### Sheets that contain copper screened by ionisation energy

One candidate at a time, PBE+D3(BJ) calculations in VASP give the ionisation energy of 10 sheets that contain copper until one reaches 4.703 eV, within 0.080 eV.

Below, the mean nearest-neighbour distance of each candidate, taken from earlier calculations.

| candidate | form | mean nearest-neighbour distance (Å) |
|---|---|---|
| Cu2WSe2S2 | single layer | 2.2972 |
| CuTeBr | 2 layers | 2.4965 |
| LiCuBr2 | single layer | 2.4879 |
| CuAgI2 | single layer | 2.7181 |
| LiHf2CuSe5 | single layer | 2.5559 |
| CuCl2 | 3 layers | 2.2836 |
| CuI | parallel, I over I | 2.5924 |
| Cu2WS4 | 2 layers | 2.2607 |
| GaCuBr4 | single layer | 2.5637 |
| CuAuO4F2 | single layer | 1.6313 |

For sheets that contain copper, a larger mean nearest-neighbour distance has mostly come with a lower ionisation energy in earlier results, and the choice uses this. To begin, CuTeBr was calculated. It gives 5.130 eV. The last result is above the target, so the search moves to a larger mean nearest-neighbour distance. CuI, with 2.5924 Å, gives 4.689 eV. That matches 4.703 eV within the tolerance, so this is the crystal.